Matching a target band gap within crystals that contain gallium

Question: which of 12 crystals that contain gallium reaches a band gap of 1.52 eV, within 0.10 eV? I answer it one calculation at a time, with r2SCAN+rVV10 in VASP 6.6.1. Before computing the values, I relaxed the structures with PBEsol.

The mean atomic mass of each candidate is already known:

```
candidate           mean atomic mass (u)
Y2ScGaN4 (R3m)                      43.6
AlGaInN3 (Cm)                       42.3
AlGaIn2O6 (R3)                      42.2
MgGa3InCdO8 (R3m)                   42.0
LiGa2AgO4 (P3m1)                    39.8
Al2GaIn3As3P3 (Cm)                  65.5
Sc2Al3GaN6 (Cm)                     27.1
HfGa2Co2 (I4/mmm)                   87.2
AlGaAsN (P3m1)                      46.4
GaCuSeS (P3m1)                      61.1
Al4GaIn3O12 (R3)                    35.7
LuScGa2O6 (P-3m1)                   45.5
```

Previous results for crystals that contain gallium link mean atomic mass and band gap. Those with a higher mean atomic mass mostly have a smaller band gap, and I choose on that basis.

Sc2Al3GaN6 comes first. It gives 3.64 eV.

The result is above the target, so the next pick has a higher mean atomic mass. That is LuScGa2O6, with 45.5 u, and it gives 3.34 eV.

That is above the target. Next is Al2GaIn3As3P3, with a higher mean atomic mass of 65.5 u. Result: 1.50 eV.

That is the crystal sought. I needed three runs to find it.